The aim is to find, among 11 crystals of four elements, a crystal whose maximum zone-centre phonon frequency without LO shift is 304 cm⁻¹, to within 9 cm⁻¹. Candidates are calculated one after the other using PBE+D3(BJ) in CP2K.

Earlier calculations already give the mean nearest-neighbour distance for every candidate, as listed here.

| candidate | mean nearest-neighbour distance (Å) |
|---|---|
| Li2GePbTe4 (I-4) | 2.7192 |
| BaBiS2Br (I4mm) | 2.9489 |
| RbTlSn2I6 (P4/mmm) | 3.3308 |
| InBBiAs (R3m) | 2.3022 |
| CdCu2SnSe4 (I-42m) | 2.4653 |
| Cs2InAgBr6 (Fm-3m) | 2.9685 |
| Bi2Sb2Te3Se3 (Pm) | 2.9641 |
| SrCaPI (Pmm2) | 2.8617 |
| GaIn2AsP2 (Imm2) | 2.4511 |
| AlInAsP (R3m) | 2.4748 |
| RbSrIBr2 (P4/mmm) | 3.2458 |

For crystals of four elements, earlier results point to a simple pattern: the mean nearest-neighbour distance and the maximum zone-centre phonon frequency without LO shift tend to move in opposite directions. A larger mean nearest-neighbour distance mostly means a lower maximum zone-centre phonon frequency without LO shift, and the choice follows from that.

1. The first crystal calculated is InBBiAs. Its maximum zone-centre phonon frequency without LO shift is 583 cm⁻¹.
2. Too high. Moving to a larger mean nearest-neighbour distance, the next choice is Cs2InAgBr6 (2.9685 Å), which yields 165 cm⁻¹.
3. From a straight line through the last two points, the target corresponds to a mean nearest-neighbour distance of roughly 2.7469 Å. Among the remaining crystals, Li2GePbTe4 with 2.7192 Å comes closest. It gives 360 cm⁻¹.
4. A linear estimate based on the last two results gives a mean nearest-neighbour distance of about 2.7908 Å. Since SrCaPI is nearest among those left, at 2.8617 Å, it is calculated next and gives 302 cm⁻¹.

That is close enough to 304 cm⁻¹, which makes this the crystal the search was after.